**MgSiO3 (R3c): birefringence against strain along [0001] under uniaxial stress**

Target: a birefringence of 0.031 for MgSiO3 (R3c), within 0.002. The strain along [0001] under uniaxial stress is varied in PBE runs with VASP. Settings are limited to -3, -1.5, 0, +1.5 and +3 %.

First run at 0 %: 0.011. The result is too low. To find the direction, a second run is made at +1.5 %, which gives 0.019.

From the last two runs, a straight line points to about +3.8 %. Running at the nearest setting, +3 %, gives 0.032. The result is within tolerance, which ends the search after three runs.